Selection among crystals of two elements by density

The target is a density of 5.81 g/cm³, within 0.40 g/cm³. The candidates are 16 crystals of two elements. One candidate at a time is calculated with vdW-DF-cx in VASP.

The candidates and their known mean atomic masses are listed below.

\begin{tabular}{lr}
\hline
candidate & mean atomic mass (u) \\
\hline
TiPd (P4/mmm) & 77.14 \\
Mg3Sb2 (P-3m1) & 63.29 \\
SrMg2 (P6\_3/mmc) & 45.41 \\
Zr3Ge (Fm-3m) & 86.58 \\
PbS (rock salt) & 119.63 \\
YSb (rock salt) & 105.33 \\
AlCl (rock salt) & 31.22 \\
NiO (rock salt) & 37.35 \\
BaS (rock salt) & 84.70 \\
HgSe (zinc blende) & 139.78 \\
HfC (rock salt) & 95.25 \\
Hf2N (P-6m2) & 123.66 \\
TaSe2 (CdI2 type) & 112.96 \\
ScAl (CsCl type) & 35.97 \\
TaF3 (ReO3 type) & 59.49 \\
PtRh (rock salt) & 149.00 \\
\hline
\end{tabular}

Among crystals of two elements, a higher mean atomic mass mostly goes with a higher density. This rule comes from earlier results. It is used to pick the next candidate. First, PbS is calculated. It gives 7.67 g/cm³. The target is lower. Hence YSb is tried, whose mean atomic mass is lower at 105.33 u. Its value is 6.06 g/cm³. This crystal is the one that was looked for.